Fermi velocity across crystals of space group R3m: finding a match to the target

The question is which of 12 crystals of space group R3m has a Fermi velocity of 3.461 ×10⁵ m/s, within 0.090 ×10⁵ m/s. The Fermi velocity is calculated for one candidate at a time with PBEsol in CP2K. Before these calculations, all structures had been relaxed with r2SCAN. Each candidate comes with a known mean atomic mass, listed here.

| candidate | mean atomic mass (u) |
|---|---|
| NbVSiC | 45.99 |
| HfTaSiC | 99.88 |
| HfTiSiC | 66.61 |
| TaMoSiC | 79.25 |
| ZrHfSiC | 77.45 |
| Hf2CN | 95.75 |
| NbSiC2 | 36.25 |
| TiVSiC | 34.73 |
| ZrMoSiC | 56.82 |
| Hf2PC | 99.99 |
| ZrTaSiC | 78.07 |
| HfWSiC | 100.61 |

Among crystals of space group R3m, earlier results indicate that a higher mean atomic mass usually goes with a higher Fermi velocity. That trend is used to guide the search. Starting with ZrHfSiC, the calculation gives 5.751 ×10⁵ m/s. As the result lies above the target, the search continues with NbSiC2, where the mean atomic mass is lower at 36.25 u, and obtains 3.422 ×10⁵ m/s. This is the one we were after, which ends the search after two runs.